## A search over thickness of a film with (100) faces for a chosen mean nearest-neighbour distance of Na3VO4 (I-42m)

For Na3VO4 (I-42m), the question was at which thickness of a film with (100) faces its mean nearest-neighbour distance would equal 1.883 Å, to within 0.002 Å. Runs with PBEsol in Quantum ESPRESSO 7.5 were made to answer it. Runs were possible at 5, 7.5, 10 and 12.5 Å and at no intermediate or further settings.

A first run was made at 10 Å and gave 1.910 Å. The value lay above the target, but one run did not indicate the direction of change. A second run at 12.5 Å gave 1.912 Å. Reversing the direction of the last step, a run at 7.5 Å gave 1.893 Å. The result had moved towards the target but fell short, and the next run, at 5 Å, gave 1.882 Å. The result lay within the tolerance of the target, so the search for 1.883 Å was complete after four runs.